Which of 12 crystals of space group P2 that contain oxygen has a minimum direct gap of 3.3 eV, to within 0.2 eV? To answer this, candidates are calculated one after another with PBE, using VASP.

Earlier calculations provide the formation energy for every candidate, as set out in the following table.

| candidate | formation energy (eV/atom) |
|---|---|
| MgHgW2O8 | -1.9575 |
| Zr3SiGe2O12 | -2.6179 |
| LuTa2AlO8 | -3.0736 |
| HfSi2GeO8 | -2.4570 |
| MgZnMo2O8 | -2.0637 |
| InCuW2O8 | -1.7732 |
| SiGeCO6 | -1.6677 |
| Ag2Si2O5 | -1.8254 |
| Hf2SiSnO8 | -2.7620 |
| SiGe2PbO8 | -1.5700 |
| ZrSiGeO6 | -2.5396 |
| ZrSiSnO6 | -2.4335 |

Within crystals of space group P2 that contain oxygen, earlier results suggest that the minimum direct gap is mostly smaller where the formation energy is higher. The candidates are chosen with this in mind.

The first candidate is LuTa2AlO8, whose minimum direct gap comes out as 3.9 eV.

Since the value exceeds the target, the next candidate was chosen with a higher formation energy. This is Hf2SiSnO8, at -2.7620 eV/atom, and the result was 3.7 eV.

Joining the last two results by a straight line gives a formation energy of about -2.1388 eV/atom for the target. Among those left, MgZnMo2O8 (-2.0637 eV/atom) is nearest, and its result was 2.4 eV.

From a linear estimate through the last two points, a formation energy of about -2.5471 eV/atom is expected to meet the target. ZrSiGeO6, with -2.5396 eV/atom, lies closest, and it gave 4.6 eV.

A linear estimate from the last two results suggests a formation energy of roughly -2.2584 eV/atom. The closest remaining candidate is ZrSiSnO6, with -2.4335 eV/atom, whose calculation yielded 3.5 eV.

This identifies the crystal sought, and no further candidates need to be examined.